At which biaxial strain in the (0001) plane does the volume per atom of Hf2CN (R-3m) reach 11.524 Å³, within 0.030 Å³? We answer this with PBEsol calculations in VASP. We pick the answer from -3, -2, -1 and 0 %, because those are the only settings we can run.

Starting at 0 %, we obtain 11.788 Å³. With the value too high, we turn to -2 %, because stretching a crystal usually gives it more volume. This run gives 11.463 Å³.

The target lies between the results at -2 % and 0 %, so we try -1 %, which lies between them. It gives 11.625 Å³. We find no setting that hits 11.524 Å³. The results for -2 % and -1 % sit on either side of it, both outside the tolerance. Of the two, -2 % is closer, with 11.463 Å³. A straight line through both results crosses 11.524 Å³ near -1.6 %.